# WMo3Se6S2 (Cm): finding the biaxial strain in the (100) plane that gives the wanted band gap

Runs with r2SCAN+D3(BJ) in VASP are used to pin down the biaxial strain in the (100) plane at which the band gap of WMo3Se6S2 (Cm) equals 0.929 eV, to within 0.009 eV. We can run at -4.5, -3, -1.5 and 0 % and at no other settings.

Starting at -3 %, the result is 1.095 eV. The value is above the target. With only one point the direction is unknown, so we try -1.5 %, which gives 1.018 eV. By a linear estimate the target sits at about +0.2 %, so the next run is at the nearest available setting, 0 %. Result: 0.933 eV. This meets the target of 0.929 eV to within the tolerance, and the search ends.

All runs so far, in the order they were made:

```
strain (%)  band gap (eV)
-3                  1.095
-1.5                1.018
0                   0.933
```